For AlBAs2 (P-4m2), the band gap depends on pressure. The aim is a value of 1.18 eV, within 0.01 eV. The calculations are done with G0W0@PBE in VASP. These calculations used fixed structures. They had been relaxed earlier with PBEsol. The settings at which a calculation may be performed are restricted to 0, 2, 4 and 6 GPa.

At 0 GPa, the first run yields 1.23 eV. The first value was too high. It came from a setting at the end of the range. Every other setting lies on the same side. We try 2 GPa and get 1.18 eV. The target is met within the tolerance. That ends the search after two runs.